**Finding the pressure that gives ScV3As5 (P-62m) a desired density**

We ask at which pressure the density of ScV3As5 (P-62m) reaches 4.89 g/cm³, within 0.02 g/cm³, and answer this with PBEsol calculations in Quantum ESPRESSO 7.5. Runs are available at 0, 2, 4 and 6 GPa and at no other settings.

At 0 GPa, the starting point, the result is 4.64 g/cm³. The value so far is too low. Since pressure raises the density, the next run moved to 4 GPa, which gave 4.90 g/cm³. This is within the tolerance of the target value, so the search ends here after two runs. By interpolation between the runs, the setting for exactly 4.89 g/cm³ is about 3.85 GPa.